Searching crystals of three elements for a target mean nearest-neighbour distance

We calculate the mean nearest-neighbour distance of 10 crystals of three elements one after another, with PBEsol in VASP 6.6.1, until one lands within 0.0300 Å of 2.7047 Å. The following list shows the mean atomic mass, known for all candidates.

\begin{tabular}{lr}
\hline
candidate & mean atomic mass (u) \\
\hline
AuRuGe2 (Pmn2\_1) & 110.8 \\
AgNO3 (R3c) & 34.0 \\
BaZr3O6 (P4/mmm) & 50.7 \\
TiPt4Mo (F-43m) & 154.0 \\
BaCaO2 (P-6m2) & 52.4 \\
Al5Ga3N8 (P3m1) & 28.5 \\
Rb4HCl3 (P4/mmm) & 56.2 \\
TaVN (Cm) & 82.0 \\
Zr6Al16Co7 (Fm-3m) & 48.0 \\
ZnAlPd6 (P4/mmm) & 91.4 \\
\hline
\end{tabular}

Earlier results on crystals of three elements guide the selection. Where the mean atomic mass is higher, the mean nearest-neighbour distance is mostly larger as well.

1. The search begins with Al5Ga3N8, whose mean nearest-neighbour distance is 1.9054 Å.
2. That is too low, so the next candidate has a higher mean atomic mass: ZnAlPd6, at 91.4 u. It gives 2.7115 Å.

This crystal meets the target of 2.7047 Å. The search ends after two runs.